Determination of the biaxial strain in the (100) plane that yields a prescribed volume per atom in Ti8Si5Ge3 (C2/m)

The biaxial strain in the (100) plane at which the volume per atom of Ti8Si5Ge3 (C2/m) reaches 14.93 Å³, within 0.02 Å³, is sought here by calculations with PBE in Quantum ESPRESSO 7.5. The settings considered here are restricted to -3, -2, -1 and 0 %.

The first run, at 0 %, yields 15.27 Å³.
It is known that stretching a crystal usually gives it more volume. With the current value too high, the calculation was therefore repeated at −2 %, which yielded 15.06 Å³.
A linear estimate from the last two runs places the target near −3.2 %. The closest setting available is −3 %, and it yields 14.94 Å³.
This meets the target: at −3 %, a value of 14.94 Å³ is obtained, after three runs in total.